Searching among films that contain magnesium for a chosen surface energy

Which of 9 films that contain magnesium has a surface energy of 1.28 J/m², within 0.09 J/m²? The surface energy is calculated with PBEsol in the unnamed code, one candidate at a time.

The table below lists the candidates together with their mean nearest-neighbour distance, as obtained in earlier calculations.

```
candidate          crystal structure    film  mean nearest-neighbour distance (Å)
Mg2SiSnN4(100)                   I-4  11.8 Å                                1.868
Mg4TeSe3(11-20)                  R3m  10.8 Å                                2.557
Mg3Zn2O5(100)                   C2/m  12.9 Å                                2.007
MgAu2Sn2Pb(11-20)                R3m   4.6 Å                                2.734
MgNi2Sn(110)                 Heusler   6.5 Å                                2.555
Li2Mg4CoAu(11-20)               R-3m   6.8 Å                                2.664
Mg4NiO5(100)                    C2/m   8.6 Å                                1.981
CaMg2Sb2(10-11)                P-3m1  10.6 Å                                2.850
MgSc2N(11-20)               P6_3/mmc   6.4 Å                                2.316
```

Among films that contain magnesium, previous calculations indicate that a larger mean nearest-neighbour distance usually goes with a lower surface energy. This trend informs which candidate to examine next. Beginning with Li2Mg4CoAu(11-20), the surface energy is found to be 1.03 J/m². With the value below the target, MgNi2Sn(110) is chosen for its smaller mean nearest-neighbour distance of 2.555 Å. Its result is 1.23 J/m². The result identifies this crystal as the one sought, which concludes the search.